**Finding a crystal with a chosen ionisation energy among sheets that contain bismuth**

I want to find, among 8 sheets that contain bismuth, one with an ionisation energy of 5.773 eV, within 0.040 eV. I compute the candidates one after another with LDA in VASP 6.6.1. I took the crystal structures from a previous relaxation with PBEsol.

From earlier calculations I already have the band gap for every candidate:

| candidate | band gap (eV) |
|---|---|
| CdBiSbTe4 | 0.56 |
| BiAsTe2Se | 0.42 |
| BiCl3 | 3.29 |
| Bi2S3 | 1.39 |
| ScBiTe2Se | 0.65 |
| ZnBiSbTe4 | 0.32 |
| BiSbS3 | 0.64 |
| BiSbTe2Se | 0.62 |

Among sheets that contain bismuth, a larger band gap has mostly gone with a higher ionisation energy in earlier results. I let this guide my choice. Run 1: BiSbTe2Se, with an ionisation energy of 5.312 eV. The last value is too low. I continue with ScBiTe2Se, whose band gap of 0.65 eV is larger, and get 5.590 eV. Since the result falls short of the target, I choose Bi2S3, with a larger band gap of 1.39 eV. It yields 6.077 eV. Outcome: no crystal found. The window for the band gap set by the results and the search rule runs from 0.65 eV to 1.39 eV, and I have no untried candidate inside it. Closest result: ScBiTe2Se, 5.590 eV.